For La2TiO5 (Pnma) I looked for the strain along [100] under uniaxial stress that gives a volume per atom of 15.58 Å³, accepting a deviation of up to 0.01 Å³. The calculations were done with PBE in VASP. The settings open to me are -3, -2, -1 and 0 %. Nothing in between can be run.

The first run, at 0 %, gives 15.69 Å³.
It is known that stretching a crystal usually gives it more volume. The value I have is too high, so I stepped to -2 % on the appropriate side and obtained 15.58 Å³.
That meets the target within tolerance. I ended the search after two runs.